**Selecting among crystals of space group P2/c by effective hole mass**

We look for a crystal with an effective hole mass of 1.642 mₑ, within 0.050 mₑ, among 11 crystals of space group P2/c. Candidates are calculated one at a time with r2SCAN, using VASP.

The following table gives the band gap of the candidates, based on earlier calculations.

```
candidate	band gap (eV)
TaBi2SbO8	2.9
TaBi2AsO8	3.8
TaBi2PO8	4.3
YTaO4	4.5
TaNbBi2O8	3.3
Ca2Mg4Se3S3	2.9
YNbO4	3.9
LuTaO4	4.6
TaVBi2O8	2.9
NaAuTe4	0.6
LuNbO4	3.8
```

In earlier results for crystals of space group P2/c, the band gap and the effective hole mass mostly rise together, so that a larger band gap tends to mean a larger effective hole mass. The candidates are picked with this in mind. A first calculation for Ca2Mg4Se3S3 gives an effective hole mass of 0.518 mₑ. Since the value is too low, the next choice is LuTaO4, with a larger band gap of 4.6 eV. The result is 2.005 mₑ. A linear estimate puts the target at a band gap of about 4.2 eV. Of the remaining crystals, TaBi2PO8 comes closest with 4.3 eV, and its calculation gives 1.210 mₑ. A straight line through the last two results puts the target at a band gap of about 4.5 eV. Of the candidates left, YTaO4 comes nearest, at 4.5 eV, and it gives 1.919 mₑ. Summary of the search: no match was found. The band gap of the wanted crystal is expected to lie between 4.3 eV and 4.5 eV, based on the values obtained so far and the selection rule. The untried candidates all fall outside this range. The closest computed value is 1.919 mₑ, for YTaO4.